A hunt through films with (110) faces that contain chlorine for a given electron affinity

Which of 11 films with (110) faces that contain chlorine has an electron affinity of 1.98 eV, within 0.10 eV? We calculate the electron affinity for one candidate at a time, with PBEsol in VASP 6.6.1.

The mean nearest-neighbour distance of every candidate is already known from earlier calculations. Here they are.

\begin{tabular}{lrrr}
\hline
candidate & crystal structure & film & mean nearest-neighbour distance (Å) \\
\hline
RbKCl2(110) & – & 9 Å, Rb at the surface & 3.0920 \\
RbCl(110) & CsCl type & 8.2 Å & 3.3371 \\
K2PtCl6(110) & Fm-3m & 3.4 Å & 2.4976 \\
NaLiCl2(110) & – & 7 Å, Na at the surface & 2.5427 \\
NaCl(110) & rock salt & 5.9 Å & 2.7521 \\
AgCl(110) & rock salt & 15.4 Å & 2.6601 \\
LiAgCl2(110) & – & 7 Å, Ag at the surface & 2.5347 \\
KCl(110) & – & 9 Å, K at the surface & 3.0319 \\
CsKCl2(110) & – & 9 Å, Cs at the surface & 3.0990 \\
LiCuCl2(110) & – & 7 Å, Cu at the surface & 2.2958 \\
Li3ICl2(110) & I4/mmm & 13.7 Å & 2.5077 \\
\hline
\end{tabular}

A rule of thumb guides the next pick. In earlier results for films with (110) faces that contain chlorine, those with a larger mean nearest-neighbour distance mostly have a smaller electron affinity.

For CsKCl2(110), the first candidate, the electron affinity is 0.87 eV. Too low. NaCl(110) has a smaller mean nearest-neighbour distance, namely 2.7521 Å, so it comes next. It gives 1.96 eV. This is the crystal the search was looking for.